This search finds the strain along [001] under uniaxial stress that gives TiN (rock salt) a Fermi velocity of 7.37 ×10⁵ m/s, within 0.01 ×10⁵ m/s. Each run is a PBE calculation in Elk. Before these calculations, all structures had been relaxed with LDA. Only the settings -0.5, 0, +0.5 and +1 % can be computed.

At 0 %, the first run yields 7.40 ×10⁵ m/s. One run cannot show the direction for a value above the target. A run at -0.5 % is added and gives 7.42 ×10⁵ m/s. The change went the wrong way, so the next run is at +1 %, on the opposite side, yielding 7.33 ×10⁵ m/s. A straight line through the two latest results meets the target near +0.33 %, so the next run uses +0.5 % and gives 7.37 ×10⁵ m/s. This matches the target within the tolerance. The search ends here, after four runs.